## Selecting from crystals that contain barium by formation energy

Among 14 crystals that contain barium, we seek a formation energy of -2.722 eV/atom, allowing a deviation of 0.100 eV/atom. Calculations with MACE-MPA-0 in MACE proceed one candidate at a time. The table below lists the mean nearest-neighbour distance for every candidate, taken from earlier calculations.

```
candidate,mean nearest-neighbour distance (Å)
BaCaYBiO6 (F-43m),2.31
BaSc2Si2O8 (P-3c1),1.78
BaSc2ZrO6 (P2_1/c),2.06
BaMnPbBi (Imm2),3.16
Ba4NbInO8 (C2/m),2.25
Ba2LuCu3O7 (Pmmm),2.08
BaTiAl2O6 (P4/mmm),2.00
BaMnPbSb (Imm2),3.10
BaMgC2O6 (R-3m),1.55
Ba3Zr2S7 (I4/mmm),2.71
BaZrHfPbO6 (I-4),2.23
Ba2ZrTiO6 (P4mm),2.20
BaSrTi2O6 (R3m),2.05
BaSrBi (Imm2),3.55
```

Earlier results for crystals that contain barium show that those with a larger mean nearest-neighbour distance mostly have a higher formation energy. This guides the choice of candidates.

The first candidate is BaCaYBiO6, and its formation energy comes out as -2.441 eV/atom.

The value lies above the target. We therefore choose Ba2ZrTiO6, with a smaller mean nearest-neighbour distance of 2.20 Å, and obtain -3.285 eV/atom.

The value lies below the target. We therefore choose Ba4NbInO8, with a larger mean nearest-neighbour distance of 2.25 Å, and obtain -2.699 eV/atom.

The result meets the target of -2.722 eV/atom, so this crystal is the one sought.